The task: among 10 crystals that contain titanium, find a crystal with a maximum zone-centre phonon frequency without LO shift of 303 cm⁻¹, within 20 cm⁻¹. SevenNet with SevenNet-0 calculates one candidate after another.

We know the mean nearest-neighbour distance of each candidate from earlier calculations, and the table shows these values.

| candidate | structure | mean nearest-neighbour distance (Å) |
|---|---|---|
| Y2TiAlO6 | P4/mmm | 2.0301 |
| Ti2TaCo8W | R3m | 2.4704 |
| Ti3Cu2 | I4/mmm | 2.6627 |
| Sr2TiNbO6 | I4/m | 2.1348 |
| TiSiN2O | Cc | 1.7183 |
| Ti5NbN6 | P-3m1 | 2.1332 |
| Hf4TiCN4 | R3m | 2.2252 |
| TiAl2Ru | F-43m | 2.6753 |
| Ti3Nb2N5 | R-3m | 2.1561 |
| TiCo3Cu4 | P3m1 | 2.5011 |

Among crystals that contain titanium, a larger mean nearest-neighbour distance mostly goes with a lower maximum zone-centre phonon frequency without LO shift, as earlier results show. The search uses this to choose its candidates.

1. Starting with Sr2TiNbO6, we find a maximum zone-centre phonon frequency without LO shift of 670 cm⁻¹.
2. The result lies above the target. We therefore turn to Ti3Cu2, whose mean nearest-neighbour distance of 2.6627 Å is larger, and obtain 226 cm⁻¹.
3. Joining the last two results by a straight line, we expect the target at a mean nearest-neighbour distance of about 2.5711 Å. TiCo3Cu4, at 2.5011 Å, lies nearest and gives 293 cm⁻¹.

The crystal thus fulfils the condition, and the search ends after three runs.